This section finds the biaxial strain in the (100) plane that gives AlTlSe2 (I4/mcm) a density of 6.24 g/cm³. The tolerance is 0.01 g/cm³. PBEsol calculations in GPAW are used. Calculations can be done at 0, +0.75, +1.5 and +2.25 % only.

At +0.75 %, the first run gives 6.36 g/cm³.

The current result is too high. It is known that stretching a crystal usually lowers its density. This points to +1.5 %, which gives 6.30 g/cm³.

A linear estimate from the last two runs puts the target near +2.25 %. We run at +2.25 %, the closest setting, and get 6.24 g/cm³.

That is close enough to 6.24 g/cm³. No further runs are needed.